Calculations with WC in PySCF 2.15.1 were run to find the biaxial strain in its plane that brings the band gap of Sb2Te2Se (single layer) to 0.767 eV, within 0.020 eV. Structural relaxation preceded the calculations and was done with PBEsol. Only the following settings are available for the runs: -0.8, 0, +0.8 and +1.6 %.

Starting at 0 %, the calculation yields 0.815 eV. Too high so far. A single run cannot show the direction, so the next run is at -0.8 %, which gives 0.855 eV.

The last two runs, joined by a straight line, point to about +0.96 %. Taking the nearest setting, +0.8 %, gives 0.736 eV. No setting reaches the target. The results for the neighbouring settings 0 % and +0.8 % lie on either side of 0.767 eV, but neither is within the tolerance. Closest is +0.8 %, at 0.736 eV. A straight line between the two results crosses 0.767 eV at about +0.49 %.